### Finding the biaxial strain in the (001) plane that gives Ti3MoSi3Ge (Pm) a wanted strain normal to the plane

We determine the biaxial strain in the (001) plane for which the strain normal to the plane of Ti3MoSi3Ge (Pm) equals 2.1 % within 0.2 %, and we do so by running PBEsol calculations in GPAW 26.7.0. We can only run the calculations at -2, -1, +1 and +2 %.

At -1 %, our first run yields 1.0 %. The current value is too low, and a crystal that is stretched in a plane usually gets thinner across it. The next setting is therefore -2 %. It returns 2.2 %. The result falls within the tolerance, so no further run is needed. If we interpolate between the runs, we find that exactly 2.1 % lies at about -1.92 %.